# Which of the crystals of three elements reaches the wanted minimum direct gap

This search goes through 14 crystals of three elements to find a minimum direct gap of 6.4 eV, within 0.2 eV. One candidate is calculated at a time, using G0W0@PBEsol in VASP. Before these calculations, the structures had been relaxed with PBE+D3(BJ). The mean atomic mass of every candidate is known beforehand:

```
candidate  structure  mean atomic mass (u)
BeIBr           Ima2                  71.9
GaInS2           R3m                  62.2
W2TeSe3       P2_1/m                 122.0
In2SeS          P3m1                  85.2
AlAuSe2       Pmn2_1                  95.5
MoSeS            R3m                  69.0
WSeS             R3m                  98.3
GaCuCl4         P2/m                  45.8
Sb2TeSe2        R-3m                 105.8
Al4Se3S         P3m1                  47.1
Mo4Se3S5          Pm                  65.1
WMoSe4          Pmma                  99.3
NaHO          P2_1/m                  13.3
LiAsO3           R3m                  26.0
```

For crystals of three elements, earlier results show that the minimum direct gap is mostly smaller where the mean atomic mass is higher. This helps in choosing which candidate to try.

WSeS is calculated first. The result is 2.3 eV. Since the value is too low, LiAsO3 is chosen next for its lower mean atomic mass, 26.0 u. It gives 3.3 eV. That is too low, so the next candidate has a lower mean atomic mass: NaHO, with 13.3 u. It gives 6.3 eV. This is the crystal the search was aiming for.